## Which of the crystals that contain aluminium has the band gap we want

The task is to find, among 13 crystals that contain aluminium, a crystal with a band gap of 2.1 eV, to within 0.1 eV, calculating one candidate at a time with PBEsol in VASP.

The earlier calculations give us the formation energy of every candidate, as the table shows:

| candidate | formation energy (eV/atom) |
|---|---|
| Sc4AlGa2BN8 (P1) | −1.19 |
| Al4In2AsP5 (P3m1) | −0.40 |
| SrLaTiAlO6 (F-43m) | −3.36 |
| MgAl2SnO6 (R32) | −2.53 |
| LiTiAlPd (F-43m) | −0.59 |
| AlIn7Sb5N3 (P3m1) | 0.21 |
| AlCoBi2O6 (R3) | −1.66 |
| AlGaInP3 (Pm) | −0.38 |
| AlMoC (P31m) | 0.00 |
| ScTaAl2As2 (F222) | −0.45 |
| Al2In2BiAs3 (R3m) | −0.15 |
| Al3GaSb4 (Amm2) | −0.11 |
| AlP (P6_3/mmc) | −0.32 |

Earlier results for crystals that contain aluminium show that a higher formation energy mostly goes with a smaller band gap, and we use that to pick the next candidate.

First up is ScTaAl2As2, which gives 0.0 eV. The value is too low. The next choice is therefore MgAl2SnO6, which has a lower formation energy of −2.53 eV/atom, and its result is 1.6 eV. The linear estimate from the last two results is a formation energy of about −3.18 eV/atom. Of those left, SrLaTiAlO6 is nearest, with −3.36 eV/atom, and it comes out at 2.9 eV. If you put the results up on the board next to the rule that guided the search, they say the formation energy of the crystal we are looking for ought to lie between −3.36 eV/atom and −2.53 eV/atom. When we check the candidates we have not tried yet, though, none of them lands in that range. The nearest result was 1.6 eV, which came from MgAl2SnO6.